Finding a crystal with a set maximum zone-centre phonon frequency without LO shift among crystals of three elements

To find a maximum zone-centre phonon frequency without LO shift of 1000 cm⁻¹, within 30 cm⁻¹, among 15 crystals of three elements, we calculate the maximum zone-centre phonon frequency without LO shift of single candidates in turn, with PBE in CP2K.

Below is the volume per atom of each candidate, taken from earlier calculations.

```
candidate         structure  volume per atom (Å³)
Ga2FeAu              P4/mmm                  14.8
ZrCo3B2              P6/mmm                  10.3
CaZrO3     cubic perovskite                  14.1
RuWGe2              Heusler                  14.9
AlBN2                   R3m                   8.3
Si3GeO8                Pmmm                   8.5
ScTaMo2                P2/m                  17.5
Si3GeSn2               Imm2                  25.9
BaTiS3                  R3m                  23.0
Al2InBi3               P3m1                  35.6
AuRhPb4                I422                  25.5
Ca2AuN              Heusler                  19.7
Cd2TeSe                P3m1                  33.1
LuTaO4                I-4m2                  14.4
SnPb6Se7                R-3                  29.7
```

For crystals of three elements, earlier results suggest that volume per atom and maximum zone-centre phonon frequency without LO shift mostly move in opposite directions. A candidate with a larger volume per atom is therefore likely to have a lower maximum zone-centre phonon frequency without LO shift, and we choose accordingly.

First we calculate Cd2TeSe and find 164 cm⁻¹. We fall short of the target, so the next candidate is AlBN2, with a smaller volume per atom of 8.3 Å³. Its result is 1006 cm⁻¹. That is close enough to the target of 1000 cm⁻¹, so this crystal is our answer.